The density of Co3PtSi3Ge (R3) is to be brought to 9.148 g/cm³, within 0.020 g/cm³, by adjusting the biaxial strain in the (0001) plane. Each run is a PET-MAD-S 1.6 calculation in UPET. Only the settings -2.4, -1.2, 0, +1.2 and +2.4 % may be used for the runs.

Starting at +2.4 %, one obtains 9.020 g/cm³. Given that stretching a crystal usually lowers its density, a value that is too low points towards 0 %. The run at that setting gives 9.255 g/cm³. Drawing a straight line through the two latest results gives roughly +1.1 %. The run is made at +1.2 %, the nearest available, and returns 9.140 g/cm³. That result lies within the tolerance, and the search is complete.